This study searches for the biaxial strain in the (0001) plane that brings the strain normal to the plane of WSe2 (P6_3/mmc) to 0.5 %, to within 0.1 %, using r2SCAN+rVV10 calculations in VASP. Runs can be performed at -2, -1, +1 and +2 %, and at no settings in between.

We start at −2 %, where the calculation yields 0.9 %. At this point the result is too high. It is known that a crystal that is stretched in a plane usually gets thinner across it. This points the search toward +1 %, where the value is −0.4 %. According to a straight line through the previous two runs, the target lies at about −1.1 %. At −1 %, the setting closest to this, the calculation gives 0.5 %. This meets the target of 0.5 % within the tolerance, so the search stops after three runs.